Among 12 crystals of three elements, we look for a formation energy of -2.0297 eV/atom. A deviation of up to 0.0800 eV/atom is accepted. Candidates are calculated one by one with revPBE, using SIESTA.

We already know the mean nearest-neighbour distance of every candidate from earlier calculations. Here they are.

```json
[
  {"candidate": "ScGaN2", "structure": "R-3m", "mean nearest-neighbour distance (Å)": 2.2067},
  {"candidate": "Cu6TeS5", "structure": "P3m1", "mean nearest-neighbour distance (Å)": 2.3087},
  {"candidate": "WMoO6", "structure": "P4mm", "mean nearest-neighbour distance (Å)": 1.8221},
  {"candidate": "Ta3W2C5", "structure": "Immm", "mean nearest-neighbour distance (Å)": 2.2163},
  {"candidate": "CaPbO2", "structure": "Pmma", "mean nearest-neighbour distance (Å)": 2.4289},
  {"candidate": "Ta2NbN3", "structure": "P-6", "mean nearest-neighbour distance (Å)": 2.0957},
  {"candidate": "Hf2ZnPt", "structure": "P4mm", "mean nearest-neighbour distance (Å)": 2.8156},
  {"candidate": "Sr3Mo2O7", "structure": "I4/mmm", "mean nearest-neighbour distance (Å)": 2.1632},
  {"candidate": "Zr2ZnPt", "structure": "P4mm", "mean nearest-neighbour distance (Å)": 2.8356},
  {"candidate": "ScGa3O6", "structure": "R3", "mean nearest-neighbour distance (Å)": 1.9875},
  {"candidate": "NbVMo2", "structure": "P2/m", "mean nearest-neighbour distance (Å)": 2.7151},
  {"candidate": "Ti2ZnPt", "structure": "P4mm", "mean nearest-neighbour distance (Å)": 2.7207}
]
```

Earlier results for crystals of three elements give a useful rule. A larger mean nearest-neighbour distance mostly comes with a higher formation energy. So the mean nearest-neighbour distance guides the choice. The search begins with Cu6TeS5, which gives -0.0412 eV/atom. Too high. We move to a smaller mean nearest-neighbour distance and pick WMoO6, whose mean nearest-neighbour distance is 1.8221 Å. This gives -2.0514 eV/atom. This is the crystal we wanted. It took two runs.